At which biaxial strain in the (0001) plane does the minimum direct gap of MgCl2 (R-3m) come to 7.78 eV, within 0.03 eV? I settle this with G0W0@PBE calculations in VASP 6.6.1. The crystal structures were relaxed beforehand with PBE+D3(BJ). I can run the calculations only at the following settings: -1.2, 0, +1.2 and +2.4 %.

The first run, at 0 %, gives 8.14 eV.
Too high so far. Since a single point does not tell me the direction, I run at -1.2 % as well and obtain 8.31 eV.
Drawing a straight line through the last two runs puts the target at roughly +2.5 %. I take +2.4 %, the nearest available, and get 7.79 eV.
The target of 7.78 eV is reached at +2.4 %, with 7.79 eV. This concludes the search after three runs.